The question here is at which pressure the lattice parameter c of Mg5ZnO6 (Cmmm) reaches 4.186 Å, within 0.004 Å. Calculations with PBEsol in VASP are used to answer it. Only the settings 0, 4, 8 and 12 GPa were available for the runs.

At 0 GPa, the first run yields 4.221 Å.
It is known that pressure usually shortens the lattice parameters. With the present value too high, the next run therefore uses 8 GPa, which yields 4.159 Å.
The last two runs, joined by a straight line, place the target at about 4.5 GPa. At 4 GPa, the nearest setting to that, the result is 4.188 Å.
Here the tolerance is met, and the search stops after three runs in total.